Search over pressure for a target basal-plane lattice thermal conductivity at 300 K of SiC (P3m1)

The task is to find the pressure at which the basal-plane lattice thermal conductivity at 300 K of SiC (P3m1) reaches 499.7 W/(m K), within 5.0 W/(m K). This is determined by calculations with PBEsol in VASP 6.6.1. Permitted settings for the runs: 0, 2.5, 5 and 7.5 GPa.

The search starts at 0 GPa, with a result of 434.9 W/(m K). The first run used a setting at one end of the range, and its result was too low. Only settings on one side of it remain, so 2.5 GPa is run next. It gives 467.4 W/(m K).

A straight line through the last two runs reaches the target at about 5.0 GPa. The nearest available setting is 5 GPa, which gives 499.0 W/(m K). The deviation from the target is within the tolerance, which ends the search.